Value of pressure giving a required density for Zn2TeSe (P-4m2)

Sought: the pressure at which Zn2TeSe (P-4m2) has a density of 6.094 g/cm³, within 0.030 g/cm³. Calculated with PBEsol in VASP. The settings open to calculation are 0, 2, 4 and 6 GPa, and no others.

First run at 0 GPa: 5.576 g/cm³.

The value so far is too low. Since pressure raises the density, the next run uses 4 GPa, which gives 5.927 g/cm³.

A straight line through the last two runs reaches the target at about 5.9 GPa. The nearest available setting, 6 GPa, gives 6.079 g/cm³.

The result is within the tolerance, and the search stops.